The task is to find, among 12 crystals that contain aluminium, a crystal with a minimum direct gap of 1.6 eV, within 0.1 eV. We calculate the minimum direct gap for one candidate after another, with AM05 in SIESTA. The crystal structures were not relaxed with the same method. That step had already been done with PBE. We already know the mean atomic mass of each crystal, and the table gives these values.

\begin{tabular}{lrr}
\hline
candidate & structure & mean atomic mass (u) \\
\hline
Al2GaInN4 & P3m1 & 37 \\
Al4Ga3As6P & Cm & 57 \\
LuAl3O6 & R3 & 35 \\
Al4GaSb5 & I-4 & 79 \\
AlGa4InN6 & Cm & 42 \\
NaAlO2 & Pna2\_1 & 20 \\
La2ScAl3O9 & Cmmm & 37 \\
Sc3AlGa2N6 & P3m1 & 32 \\
AlGaBN3 & P3m1 & 25 \\
Al4GaP5 & I-4 & 33 \\
AlGaO3 & R3 & 29 \\
Sc3AlIn2N6 & P3m1 & 40 \\
\hline
\end{tabular}

The choice is guided by what earlier results show for crystals that contain aluminium. Within this group, a higher mean atomic mass mostly comes with a smaller minimum direct gap.

Our starting candidate is Al4Ga3As6P. Its minimum direct gap turns out to be 1.3 eV. We are below the target, and a crystal with a lower mean atomic mass comes next: AlGa4InN6, at 42 u. Its result is 1.6 eV. This is close enough to the target, so we have found the crystal in question.